To find out at which biaxial strain in the (010) plane the effective hole mass of Si3GeO8 (C2/m) equals 1.410 mₑ to within 0.005 mₑ, a series of PBE calculations was run in CP2K 2026.2. Only the settings 0, +0.75, +1.5 and +2.25 % were available for the runs.

At 0 %, the first calculation gives 1.340 mₑ. A value below the target was obtained in the first run, which used a setting at one end of the range. The search is therefore continued on the one remaining side, with +0.75 %. The result is 1.373 mₑ. The last two runs give a straight line that meets the target at roughly +1.59 %, and the run at the closest available setting, +1.5 %, gives 1.409 mₑ. Since this result lies within the tolerance, the search was complete after three runs.

The following table brings together each of these runs, listed in the order they were done.

```
strain (%)  hole mass (mₑ)
0                    1.340
0.75                 1.373
1.5                  1.409
```